# Finding the biaxial strain in the (010) plane that gives La2SO6 (C2/c) the wanted effective electron mass

I want to find the biaxial strain in the (010) plane at which La2SO6 (C2/c) has an effective electron mass of 1.992 mₑ, to within 0.009 mₑ. The runs use PBE in VASP 6.6.1. For reference, the settings that can be run are -0.8, 0, +0.8 and +1.6 %. Values in between cannot be computed directly.

First run: at 0 %, the value is 2.056 mₑ.

The result lies above the target, and the direction is not yet known. A run at -0.8 % gives 1.998 mₑ. This lies within the tolerance of the target, so the search ends here.